# Selection of films with (11-20) faces with a given surface energy

Which of 10 films with (11-20) faces has a surface energy of 1.336 J/m², within 0.050 J/m²? The surface energy is calculated with PET-OMAD-S+D3(BJ) in UPET 0.3.1, one candidate at a time. The mean nearest-neighbour distance of each candidate, known from earlier calculations, is listed below.

\begin{tabular}{lrrr}
\hline
candidate & crystal structure & film & mean nearest-neighbour distance (Å) \\
\hline
K4ZnAs2(11-20) & R-3m & 14.2 Å & 2.8093 \\
Al2GaAs3(11-20) & P3m1 & 10.1 Å & 2.4234 \\
Zn2Cd2TeS3(11-20) & P3m1 & 6.1 Å & 2.3700 \\
GaBPN(11-20) & R3m & 8.0 Å & 1.7087 \\
Al2InP3(11-20) & P3m1 & 4.0 Å & 2.3326 \\
AlGa2As2P(11-20) & P3m1 & 4.0 Å & 2.3527 \\
ZnCdSeS(11-20) & R3m & 8.1 Å & 2.3503 \\
AlGa2P3(11-20) & P3m1 & 3.9 Å & 2.2854 \\
GaInO3(11-20) & R3c & 10.5 Å & 1.9478 \\
GaP(11-20) & wurtzite & 3.8 Å & 2.2856 \\
\hline
\end{tabular}

The choice is guided by earlier results for films with (11-20) faces, in which a larger mean nearest-neighbour distance mostly coincides with a lower surface energy. The search begins with Zn2Cd2TeS3(11-20). Its surface energy is 0.491 J/m². This lies below the target. With its smaller mean nearest-neighbour distance of 1.7087 Å, GaBPN(11-20) is calculated next and gives 1.856 J/m². Joining the last two results by a straight line gives about 1.9606 Å as the mean nearest-neighbour distance for the target. GaInO3(11-20), with 1.9478 Å, is nearest among those left and gives 1.637 J/m². A linear estimate from the last two results places the target near a mean nearest-neighbour distance of 2.2764 Å. The closest remaining candidate is AlGa2P3(11-20), at 2.2854 Å, with 1.029 J/m². For the target of 1.336 J/m², the computed values and the search rule place the required mean nearest-neighbour distance between 1.9478 Å and 2.2854 Å. No remaining candidate has mean nearest-neighbour distance in this range, so the search was stopped after four runs. The nearest value obtained was 1.637 J/m², for GaInO3(11-20).